Among 12 crystals that contain bismuth, the target is an elastic constant C11 of 256.06 GPa to within 10.00 GPa. Calculations use MACE-MPA-0 in MACE 0.3.16 and treat one candidate at a time.

For each candidate, the formation energy is known from earlier calculations:

| candidate | structure | formation energy (eV/atom) |
|---|---|---|
| Hg2BiBr | R-3m | −0.12 |
| Zr2AuBiO6 | P4/mmm | −2.18 |
| Ca4BiAsO | I4mm | −1.66 |
| NaPtRhBi | F-43m | −0.06 |
| Hf3Ru3BiAs2 | P3 | −0.54 |
| AgPtRhBi | F-43m | 0.03 |
| NaZr2BiO6 | Fm-3m | −2.50 |
| InBi | zinc blende | 0.02 |
| ScAlBi2O6 | P4/mmm | −2.16 |
| LiNbAgBiO6 | R3 | −1.63 |
| AlAu2BiO4 | P-3m1 | −1.21 |
| K5Sr2Bi3 | I4/mmm | −0.53 |

The search draws on a trend seen earlier for crystals that contain bismuth: a higher formation energy mostly comes with a lower elastic constant C11.

The search begins with Ca4BiAsO, which gives 89.71 GPa. Since the value is below the target, the next candidate has a lower formation energy: NaZr2BiO6 at −2.50 eV/atom, giving 307.33 GPa. Joining the last two results by a straight line gives a formation energy of roughly −2.30 eV/atom. Among those left, Zr2AuBiO6 is nearest at −2.18 eV/atom. It yields 262.96 GPa. This value matches the target of 256.06 GPa within the tolerance, so the search ends with this crystal.